Finding the biaxial strain in the (0001) plane that gives Pt2SnS6 (P-31m) a chosen in-plane stress

The biaxial strain in the (0001) plane is varied until the in-plane stress of Pt2SnS6 (P-31m) comes to -1.62 GPa, within 0.40 GPa. The runs use PBE+D3(BJ) in VASP. A run can be set up at -2, -1, +1 and +2 %, but not at any other setting.

The first run, at +2 %, gives 3.49 GPa. So far the result is too high. It is known that more stretching needs more tensile stress. This points to +1 % as the next setting, which gives 1.78 GPa. By a linear estimate from the last two runs, the target lies at about -1.0 %. The next run uses the nearest setting, -1 %, and gives -1.85 GPa. This is within the tolerance. The search is complete.

The following table gives each run in sequence, from first to last.

```
strain (%)	in-plane stress (GPa)
2	3.49
1	1.78
-1	-1.85
```